**Volume per atom among crystals that contain germanium**

Which of 8 crystals that contain germanium has a volume per atom of 16.27 Å³, within a tolerance of 0.40 Å³? To answer this, the volume per atom is computed for each candidate in turn with optB88-vdW in VASP.

For all candidates, the mean atomic mass is available beforehand and appears in the table that follows.

```
candidate      structure  mean atomic mass (u)
TiPtGe      half-Heusler                 105.2
Ge7Sn3C2              Cm                  74.0
Ge3Sn               P3m1                  84.1
NbGe2             P6_222                  79.4
SiGe3              P-4m2                  61.5
MgGeN2            Pna2_1                  31.2
Ti2Ge              P-62m                  56.1
Ge5SnTeSe5          P3m1                  83.7
```

The choice of candidates rests on earlier findings for crystals that contain germanium, according to which their mean atomic masses and volumes per atom mostly increase together. Starting with TiPtGe, the calculated volume per atom amounts to 17.97 Å³. Since the value exceeds the target, the search turns to a crystal with a lower mean atomic mass, namely Ge5SnTeSe5 (83.7 u). The result is 25.29 Å³. The result for Ge5SnTeSe5 moved away from the target, contrary to the rule of thumb, which shows that the mean atomic mass does not determine the outcome alone. The search continues nonetheless. Since the value exceeds the target, the search turns to a crystal with a lower mean atomic mass, namely Ti2Ge (56.1 u). The result is 16.43 Å³. The result matches the target of 16.27 Å³, so this crystal is the one sought, found after three runs.